Among 15 crystals that contain copper, which one has a minimum optical phonon frequency of 30.7 cm⁻¹, within 3.0 cm⁻¹? We calculate the minimum optical phonon frequency one candidate at a time with PET-MAD-S 1.6 in UPET. Here is the bulk modulus for each candidate, taken from earlier calculations:

| candidate | structure | bulk modulus (GPa) |
|---|---|---|
| Cu2AgSn | Pmmn | 99.8 |
| In2Cu2SeS3 | C2 | 66.6 |
| AlCuSeS | Pmm2 | 76.1 |
| Cu4AgSn | F-43m | 113.2 |
| CuPdSn8 | C222 | 54.2 |
| Y3CuN | Pm-3m | 84.7 |
| Cu2AuAsTe4 | P-42m | 53.0 |
| NbCu2Ir | P4/mmm | 184.0 |
| CuAuSnSb | P3m1 | 84.1 |
| LuCdCuAs2 | P3m1 | 66.2 |
| InCuSn | R-3m | 62.8 |
| CuAsS2 | Pnma | 33.9 |
| Al2CuRh | P3m1 | 123.4 |
| LuYCuOs | F-43m | 104.9 |
| Al2CuRh | C2/m | 135.6 |

For crystals that contain copper, earlier results show that the bulk modulus and the minimum optical phonon frequency mostly rise together, with a higher bulk modulus going along with a higher minimum optical phonon frequency, and that guides the search.

The first candidate is Al2CuRh (C2/m), with a minimum optical phonon frequency of 143.2 cm⁻¹. The value lies above the target. A crystal with a lower bulk modulus should help, so CuAsS2 (33.9 GPa) is next, giving 30.1 cm⁻¹. So this is the crystal we were looking for.